**Finding the biaxial strain in the (0001) plane that gives SiC (P3m1) a chosen strain normal to the plane**

Our task is to find the biaxial strain in the (0001) plane for which the strain normal to the plane of SiC (P3m1) comes to -0.269 %, allowing a deviation of 0.030 %. The calculations are done with Tersoff in LAMMPS 22 Jul 2025. Keep in mind that the search is limited to the settings -1.6, -0.8, +0.8 and +1.6 %, because runs can only be carried out at these.

At +0.8 %, the starting point, the calculation yields -0.143 %. The result so far is too high. Since a crystal that is stretched in a plane usually gets thinner across it, the next setting should lie on the side that corrects this, so we ran +1.6 %, which gave -0.278 %.

This meets the target within the tolerance, and the search stops here. All together, two runs were made. If we interpolate between the runs, the setting for exactly -0.269 % comes out at about +1.547 %.